We search 9 crystals of space group I-4m2 for an elastic constant C13 of 48.70 GPa, allowing a tolerance of 0.60 GPa. Each candidate is treated individually with SIESTA at the WC level.

The mean nearest-neighbour distance of each candidate, known from earlier calculations, is listed below.

| candidate | mean nearest-neighbour distance (Å) |
|---|---|
| MgZn2Se3 | 2.49 |
| AlGa2As3 | 2.47 |
| Hg3TeS2 | 2.61 |
| In3SbP2 | 2.62 |
| Zn3TeS2 | 2.41 |
| SrGaCuP2 | 2.59 |
| AlGa2Sb3 | 2.67 |
| HfGeO4 | 1.95 |
| CaGaCuP2 | 2.57 |

As earlier results for crystals of space group I-4m2 show, candidates whose mean nearest-neighbour distance is larger usually have an elastic constant C13 that is lower. The search is steered by this trend. The search starts with Zn3TeS2, which gives 54.21 GPa. This result is too high, so a crystal with a larger mean nearest-neighbour distance is chosen next: AlGa2As3, with a mean nearest-neighbour distance of 2.47 Å. It gives 51.43 GPa. A linear estimate places the target at a mean nearest-neighbour distance of about 2.53 Å. Among the candidates still available, MgZn2Se3 (2.49 Å) lies nearest and returns 47.75 GPa. After three runs, no crystal satisfying the criterion was identified. The closest result is 47.75 GPa for MgZn2Se3. According to the guiding rule and the data collected, the sought crystal should exhibit a mean nearest-neighbour distance between 2.47 Å and 2.49 Å, and none of the candidates not yet examined lies there.